The goal is a gap between filled and empty levels of 0.663 eV, with a tolerance of 0.030 eV. We go through 9 tungsten-doped crystals one at a time and calculate the gap between filled and empty levels with rev-vdW-DF2 in VASP 6.6.1.

The following table lists the change in volume per atom for each candidate, taken from earlier calculations.

| candidate | crystal structure | defect | change in volume (%) |
|---|---|---|---|
| MoTeSe | P-6m2 | W-doped, cell of 24 atoms | 0.123 |
| ZrSe2 | CdI2 type | W-doped, cell of 27 atoms | -3.098 |
| SnSe2 | CdI2 type | W-doped, cell of 27 atoms | -1.701 |
| Mo4Se5S3 | P3m1 | W-doped, cell of 36 atoms | 0.065 |
| Mo4Se7S | P3m1 | W-doped, cell of 36 atoms | 0.057 |
| MoSe2 | P6_3/mmc | W-doped, cell of 24 atoms | 0.099 |
| Mo4Te7Se | P3m1 | W-doped, cell of 36 atoms | 0.009 |
| ReNCl4 | I4 | W-doped, cell of 24 atoms | -0.116 |
| MoTe2 | P6_3/mmc | W-doped, +1% biaxial strain in the (0001) plane, cell of 24 atoms | 0.020 |

The search draws on earlier results for tungsten-doped crystals, which show that a larger change in volume per atom mostly comes with a larger gap between filled and empty levels.

First, we calculate W-doped MoSe2 and obtain 0.819 eV. Too high, so we turn to W-doped ReNCl4, whose change in volume per atom of -0.116 % is smaller. It gives 0.000 eV. We next calculate W-doped Mo4Se7S, whose change in volume per atom of 0.057 % lies nearest to the estimate of about 0.058 % from a straight line through the last two results. It gives 0.654 eV. The search therefore ends with this crystal as the one sought.